We search 15 crystals that contain indium for a bulk modulus of 142.40 GPa, within 4.00 GPa, calculating one candidate after another with PET-MAD-S 1.6 in UPET. Earlier calculations provide the formation energy for every candidate, listed in the following table.

```
candidate,structure,formation energy (eV/atom)
Al8GaInSb10,Cm,-0.25
AlInHgTe2S2,C2,-0.63
ScAlIn4N6,Cm,-0.63
In6AsP5,P3m1,-0.37
InCuSn2P4,I-4,-0.18
InPd2Sb,P-6m2,-0.49
Al2Ga3InAsN5,P3,-0.69
YIn2N3,Cmcm,-0.65
Al5InN6,Cm,-1.35
In6SbAs3P2,P3m1,-0.32
ScGa2In3N6,Cm,-0.56
In2SbP,P4/mmm,0.02
AlIn4Sb3As2,Cm,-0.30
Al3In2Sb5,Imm2,-0.25
In4Cu4Se5S3,Imm2,-0.59
```

Earlier results for crystals that contain indium show that those with a higher formation energy mostly have a lower bulk modulus. We use this to choose the next candidate. Starting with In4Cu4Se5S3, we get 62.44 GPa. Too low, which points to a lower formation energy. Al5InN6, at −1.35 eV/atom, gives 187.16 GPa. That is too high, so the next pick has a higher formation energy: Al2Ga3InAsN5, at −0.69 eV/atom. It gives 158.28 GPa. Too high, which points to a higher formation energy. AlInHgTe2S2, at −0.63 eV/atom, gives 31.91 GPa. Below the target, so a lower formation energy is next: YIn2N3 with −0.65 eV/atom. Result: 138.74 GPa. This is the crystal we were after, found after five runs.